## Selecting from crystals that contain magnesium by band gap

Among 14 crystals that contain magnesium, one with a band gap of 2.90 eV (tolerance 0.20 eV) is sought. Candidates are calculated one after the other with HSE06@PBE in GPAW. These calculations start from structures that had previously been relaxed with PBEsol. Each candidate's mean atomic mass, which is known beforehand, is given below.

| candidate | mean atomic mass (u) |
|---|---|
| MgZn2CdO4 (P2/m) | 41.43 |
| MgAl2O4 (spinel) | 20.32 |
| CsMgF3 (cubic perovskite) | 42.84 |
| MgZn2O3 (Immm) | 33.84 |
| MgZn5O6 (Cm) | 37.27 |
| Mg2CdO3 (P6_3mc) | 34.84 |
| MgZnGeO4 (Imma) | 32.33 |
| CaMgO2 (R-3m) | 24.10 |
| MgZnTe2 (R3m) | 86.22 |
| MgZn3O4 (Pm-3m) | 35.56 |
| MgZn2O3 (P31m) | 33.84 |
| MgNb2O6 (P2/c) | 34.01 |
| LiMgAgC2O6 (R3) | 23.56 |
| MgCd3Se2S2 (Amm2) | 72.95 |

Since earlier results for crystals that contain magnesium show that a higher mean atomic mass mostly goes with a smaller band gap, the mean atomic mass serves as a guide in this search.

A first calculation, for MgZn2O3 (Immm), yields 3.57 eV. Since the value is too high, the next candidate is MgZn2CdO4, with a higher mean atomic mass of 41.43 u. Its result is 2.24 eV. A straight line through the last two results places the target at a mean atomic mass of about 37.66 u. The closest remaining candidate is MgZn5O6 (37.27 u), which gives 2.93 eV. This crystal is the one sought, and the search ends with three runs in total.